The aim is to find the strain along [001] under uniaxial stress at which ZrTiTe4 (P2/m) has a density of 6.253 g/cm³, within 0.007 g/cm³. The runs were made with r2SCAN+D3(BJ) in GPAW. Runs are possible at -2, -1, 0, +1 and +2 %, and not at any setting in between.

At 0 %, the first run yields 6.290 g/cm³.

It is known that stretching a crystal usually lowers its density. As the value obtained so far is too high, the search moves to +1 %, and the result there is 6.254 g/cm³.

This meets the target of 6.253 g/cm³ within the tolerance, and no further runs are needed.